## Share of Cl replaced by Br needed for a chosen volume per atom in CsCl (CsCl type)

Which share of Cl replaced by Br brings the volume per atom of CsCl (CsCl type) to 37.040 Å³ within 0.200 Å³? Runs with PBEsol in the unnamed plane-wave code answer this. The search is limited to 0, 25, 50, 75 and 100 %. Runs at other settings are not possible.

First run: 100 %, giving 38.153 Å³. The first run used an end setting and gave a value that was too high. Only settings on one side remain. The next is 75 %, which gives 37.124 Å³. The value is close enough. The search ends after two runs.